**A Young's modulus to order: choosing from crystals with the antifluorite structure**

The task: find among 11 crystals with the antifluorite structure one whose Young's modulus is 27.1 GPa, within 6.0 GPa. I worked through the candidates one at a time with PBEsol in the unnamed plane-wave code.

For each candidate, the volume per atom is known from earlier calculations. Here are the values.

| candidate | volume per atom (Å³) |
|---|---|
| Ca2Ge | 30.008 |
| Cd2Ge | 22.641 |
| Cd2Si | 21.462 |
| Be2C | 6.675 |
| In2Rh | 20.712 |
| Ir2Sb | 18.005 |
| Mg2Ge | 21.480 |
| In2Ir | 21.062 |
| In2Au | 23.244 |
| Ga2Au | 18.782 |
| Al2Au | 18.036 |

Earlier results for crystals with the antifluorite structure show that those with a larger volume per atom mostly have a lower Young's modulus, and I used this to guide my choice.

I started with Cd2Si, which gives 48.0 GPa. The value is too high, so the next candidate has a larger volume per atom: Cd2Ge, at 22.641 Å³, giving 31.2 GPa. So this is the crystal the search was meant to find.